# Determination of the pressure at which MgZnO2 (C2/m) reaches a specified band gap

The question addressed here is what pressure gives MgZnO2 (C2/m) a band gap of 3.036 eV, within 0.020 eV. It is answered by a sequence of r2SCAN calculations in the unnamed code. Calculations are available only at the following settings: 0, 2.5, 5, 7.5 and 10 GPa.

The search begins at 10 GPa, where the result is 3.282 eV. At the extreme setting used first, the value was too high. This leaves only the settings on one side to be tried. The run at 7.5 GPa gives 3.205 eV. Linear estimation from the two latest results suggests a setting of about 2.0 GPa. The nearest one available, 2.5 GPa, returns 3.044 eV. The deviation from the target is within the tolerance, and the search stops here.